One of 12 titanium vacancies is to be identified whose defect formation energy comes to 5.790 eV, within 0.500 eV. The candidates are calculated in turn with MACE-MPA-0 in MACE 0.3.16.

Earlier calculations provide the outward shift of the neighbours for all candidates. These values are collected below.

| candidate | crystal structure | defect | mean outward shift of neighbours (Å) |
|---|---|---|---|
| Ti3Ta3Al2C4 | P-3m1 | Ti vacancy (3-fold site), cell of 47 atoms | 0.04 |
| TiSiC2 | P3m1 | Ti vacancy (site 3 of 3), cell of 35 atoms | 0.21 |
| TiGe2 | Fddd | Ti vacancy, cell of 35 atoms | -0.03 |
| TiNbRu2 | P4/mmm | Ti vacancy, cell of 31 atoms | 0.05 |
| TiGeO4 | Cmmm | Ti vacancy, cell of 23 atoms | 0.10 |
| Ti2SnC | P6_3/mmc | Ti vacancy, cell of 31 atoms | 0.10 |
| Zr2HfTiN2 | Amm2 | Ti vacancy, cell of 23 atoms | 0.13 |
| TiIrO4 | Cmmm | Ti vacancy, cell of 23 atoms | 0.17 |
| Mg2TiSiO6 | R3 | Ti vacancy, cell of 39 atoms | 0.18 |
| Ti2SiGe | P2/m | Ti vacancy, cell of 23 atoms | -0.06 |
| Hf2Ti2CN3 | Pmm2 | Ti vacancy (next to 2 C and 4 N), cell of 31 atoms | 0.08 |
| Zr2TiN3 | P2/m | Ti vacancy, cell of 23 atoms | 0.14 |

Earlier results for titanium vacancies show that those with a larger outward shift of the neighbours mostly have a higher defect formation energy. This guides the choice of the next candidate.

The Ti vacancy in Zr2TiN3 is calculated first and gives 2.680 eV.

Since the value is too low, the search moves to a larger outward shift of the neighbours and takes the Ti vacancy in TiSiC2 (0.21 Å), which yields 5.868 eV.

With this result the search among the crystals is complete, after two runs.